At which biaxial strain in the (100) plane does the mean nearest-neighbour distance of Cu3SbS4 (I-42m) come to 2.310 Å, within 0.001 Å? Calculations with r2SCAN+SOC in the unnamed code are used to answer this. The available settings are limited to 0, +0.8, +1.6 and +2.4 %.

The initial run is at 0 %. It gives 2.307 Å. So far the result is too low. It is known that stretching a crystal usually moves its atoms apart. This points to +0.8 % as the next setting, and it gives 2.310 Å. This run is within the tolerance. No further settings are tried.